The question here is which pressure brings the lattice parameter a of NiAs (NiAs type) to 3.5549 Å, with a tolerance of 0.0030 Å. The runs were done with LDA in SIESTA 5.4.2. We can run the calculations at 0, 2, 4 and 8 GPa, and at no other settings.

The first run, at 0 GPa, gives 3.5840 Å.
The value so far is too high. Since pressure usually shortens the lattice parameters, the next run uses 4 GPa, which gives 3.5558 Å.
This is within the tolerance, so the search ends here.